There are 15 crystals of space group P2/m to choose from, and the goal is a density of 9.38 g/cm³ within 0.40 g/cm³. Candidates are calculated in turn with SevenNet-l3i5 in SevenNet.

The table below gives the known mean atomic mass of each candidate.

| candidate | mean atomic mass (u) |
|---|---|
| Na4MgCdCl8 | 36.59 |
| Zn4GaCuO6 | 40.90 |
| NbMo3 | 95.19 |
| NaZnO4 | 25.39 |
| FeCoNi | 57.82 |
| Hf2TiNbO8 | 52.15 |
| Al7Co5Pt2 | 62.41 |
| FeCo2Pd | 70.03 |
| CoPt | 127.01 |
| GaInTeSe | 97.78 |
| Mn3Co2Pt5 | 125.81 |
| Sc2AlIn3N6 | 45.45 |
| YAl2GaN4 | 33.58 |
| MgZn2CdO4 | 41.43 |
| TiNbV2O8 | 30.89 |

For crystals of space group P2/m, earlier results link a higher mean atomic mass to a higher density in most cases. This is used to pick the next candidate.

First up is Mn3Co2Pt5. Its density comes out at 14.86 g/cm³. Too high. The next candidate is FeCo2Pd, whose mean atomic mass is lower at 70.03 u, and it gives 9.26 g/cm³. That matches the target within the tolerance, so the search stops with this crystal.